**Finding the pressure that gives Ta3AlCo8 (C2/m) a chosen density**

For Ta3AlCo8 (C2/m), the task is to find the pressure at which the density equals 11.626 g/cm³ to within 0.010 g/cm³. The runs below are EAM calculations done in LAMMPS. The set of allowed settings is limited to 0, 1.5, 3 and 4.5 GPa.

The search begins with a run at 0 GPa, which gives 11.391 g/cm³. To correct a value that is too low, we use the fact that pressure raises the density. This leads to 3 GPa, and the run gives 11.554 g/cm³. From the last two runs, a linear estimate gives about 4.3 GPa. The run at 4.5 GPa, the nearest setting available, yields 11.632 g/cm³. Since this is close enough to 11.626 g/cm³, the search is complete.